Using PBE in Quantum ESPRESSO 7.5, the minimum direct gap of 12 crystals of space group C2/m is calculated one candidate at a time until one lies within 0.200 eV of 1.079 eV. The mean nearest-neighbour distance of each candidate, known from earlier calculations, is listed below.

| candidate | mean nearest-neighbour distance (Å) |
|---|---|
| Lu2Si2O7 | 1.7392 |
| Ba2LaNbO6 | 2.1968 |
| BiS2 | 2.4440 |
| Ca4AsPI2 | 3.0003 |
| Pb3TeSe2 | 3.1223 |
| Bi4PClO4 | 2.4034 |
| Sc2Al3GaN6 | 2.1014 |
| Al4GeO8 | 1.8155 |
| YSc6InN8 | 2.2495 |
| Li2CO3 | 1.5548 |
| Zn2P2O7 | 1.6336 |
| Sc6InN7 | 2.2132 |

Earlier results for crystals of space group C2/m show that those with a larger mean nearest-neighbour distance mostly have a smaller minimum direct gap. This trend guides the choice of candidates. Starting with Bi4PClO4, the result is 0.460 eV. Below the target, the search moves to a smaller mean nearest-neighbour distance and takes Sc6InN7 (2.2132 Å). This gives 1.179 eV. This crystal meets the target of 1.079 eV within the tolerance, and the search stops.